This page records a search for the biaxial strain in its plane that brings the mean nearest-neighbour distance of WMoSe4 (single layer) to 2.546 Å (tolerance 0.001 Å), using MACE-MPA-0 in MACE 0.3.16. The only settings available for runs are 0, +1, +2 and +4 %.

Starting at 0 %, I get 2.541 Å.
The result so far is too low. Since stretching a crystal usually moves its atoms apart, I moved to +1 %, which gives 2.546 Å.
This lies within the tolerance, which ends the search after two runs.